The formation energy of crystals of the CsCl type: locating a target value

This example searches among 11 crystals of the CsCl type. The goal is a formation energy of −0.348 eV/atom, within 0.050 eV/atom. Each run calculates one candidate with HSE06 in VASP 6.6.1. Start with what is known. Earlier calculations give the following volumes per atom for the candidates.

```
candidate,volume per atom (Å³)
AuSn,21.84
NbPt,16.71
RuGe,13.47
CuAu,14.76
TiPt,15.73
RuSi,12.19
CuAg,14.88
CuPd,13.51
AlPt,14.39
AlIr,13.33
TaPt,16.74
```

To choose, we look at earlier results for crystals of the CsCl type. There, a higher formation energy mostly goes with a larger volume per atom. First we calculate AuSn. This gives 0.045 eV/atom. The result lies above the target. So we turn to TaPt, which has a smaller volume per atom of 16.74 Å³. Its value is −0.344 eV/atom. This crystal is the one we were looking for.